# On the pressure at which Cr2Al (I4/mmm) attains a set mean nearest-neighbour distance

Target: a mean nearest-neighbour distance of 2.429 Å for Cr2Al (I4/mmm), within 0.001 Å, reached by adjusting the pressure. Each run is an r2SCAN calculation in the unnamed code. Calculations are possible at 0, 2, 4 and 6 GPa and at no other setting.

A first run at 0 GPa gives 2.443 Å. The value so far is too high. Since pressure usually brings the atoms closer together, 4 GPa was run next. It gave 2.429 Å. The target of 2.429 Å is met within the tolerance. The search is complete after two runs.